## Screening crystals of space group I4_1/a for a wanted minimum direct gap

Which of these 11 crystals of space group I4_1/a has a minimum direct gap of 2.457 eV, to within 0.100 eV? We work through them one at a time with PBE in GPAW. Before these calculations, all structures had been relaxed with PBEsol. For every candidate we already know the mean atomic mass. It is listed below.

| candidate | mean atomic mass (u) |
|---|---|
| VAlO4 | 23.7 |
| HfSnO4 | 60.2 |
| VInO4 | 38.3 |
| CaMoO4 | 33.3 |
| Li4NF | 10.1 |
| ZrHfO4 | 55.6 |
| HfGeO4 | 52.5 |
| GeSnO4 | 42.6 |
| CaWO4 | 48.0 |
| YVO4 | 34.0 |
| LuVO4 | 48.3 |

Among crystals of space group I4_1/a, a higher mean atomic mass mostly goes with a larger minimum direct gap, according to earlier results. This tells us where to look first. We start with HfSnO4, which gives 3.201 eV. Too high. The next candidate is LuVO4, with a lower mean atomic mass of 48.3 u, and it gives 2.518 eV. That is within the tolerance, so this is the crystal we were looking for.